Tuning the volume per atom of ZnSe (zinc blende) by strain along [111] under uniaxial stress

The question addressed is which strain along [111] under uniaxial stress brings the volume per atom of ZnSe (zinc blende) to 22.372 Å³, within 0.020 Å³. Answers are obtained from PBEsol calculations carried out in Quantum ESPRESSO. Calculations are available only at the following settings: -2, -1, 0, +1 and +2 %.

At 0 %, the initial calculation yields 22.306 Å³. The result up to this point is too low. Given that stretching a crystal usually gives it more volume, the setting +1 % is examined next. It gives 22.418 Å³. The search ends without a setting that satisfies the tolerance. Between the neighbouring settings 0 % and +1 % the result passes the target of 22.372 Å³, but neither is close enough. The best available is +1 %, at 22.418 Å³. Linear interpolation places the target at about +0.6 %.